The task is to find the biaxial strain in the (110) plane at which the volume per atom of Bi2SeO2 (I4/mmm) reaches 18.89 Å³, within 0.03 Å³. SevenNet-0 calculations in SevenNet provide the answer. We can run calculations only at -0.8, 0, +0.8 and +1.6 %.

The first run, at 0 %, gives 19.08 Å³. The current result is too high, and stretching a crystal usually gives it more volume. The search therefore tries -0.8 % next and obtains 18.88 Å³. This is close enough to 18.89 Å³ to meet the tolerance, so no further runs follow. Exactly 18.89 Å³ falls at approximately -0.760 % when we interpolate between runs.